At which strain along [001] under uniaxial stress does the density of Ni3P (I-4) come to 8.192 g/cm³, within 0.005 g/cm³? This is determined with PBEsol in VASP. Calculations are available only at -2.4, -1.2, 0, +1.2 and +2.4 %.

The first run, at 0 %, gives 8.147 g/cm³.

Because stretching a crystal usually lowers its density, a value that is too low calls for -1.2 %. This gives 8.170 g/cm³.

From a straight line through the last two results, the target lies at about -2.3 %. We run at -2.4 %, the nearest setting available, and obtain 8.192 g/cm³.

The target of 8.192 g/cm³ is thus met within tolerance, after three runs.